## Tuning the mean nearest-neighbour distance of Mg2SeS (P3m1) by thickness of a film with (11-20) faces

We looked for the thickness of a film with (11-20) faces at which the mean nearest-neighbour distance of Mg2SeS (P3m1) comes to 2.439 Å, allowing a tolerance of 0.001 Å. Each run used PET-OMAD-S in UPET. Calculations are available only at the following settings: 6.2, 8.3, 10.4 and 12.5 Å.

A first calculation at 12.5 Å yields 2.444 Å.
The first run sat at one end of the available settings and its value came out too high. That leaves only the settings on one side, so the next run uses 8.3 Å, which gives 2.429 Å.
Because the target lies between what 8.3 Å and 12.5 Å gave, we chose 10.4 Å, which sits between the two, and got 2.438 Å.
The search is finished: the result lies within the tolerance, reached in three runs.

The table below lists every run described above, in the order in which they were made.

```
thickness (Å)  mean nearest-neighbour distance (Å)
12.5                                         2.444
8.3                                          2.429
10.4                                         2.438
```